The task is to find the share of B replaced by Al at which B6O (R-3m) has a lattice parameter c of 19.09 Å, within 0.30 Å. Each trial is an r2SCAN calculation in VASP 6.6.1. The settings at which a run can be made are 0, 16.7, 66.7, 83.3 and 100 %, and none besides.

The first run, at 83.3 %, gives 17.08 Å. Since the result is too low and its trend is not yet known, a second calculation is carried out at 100 %, giving 19.16 Å. This is within the tolerance, so the search stops here.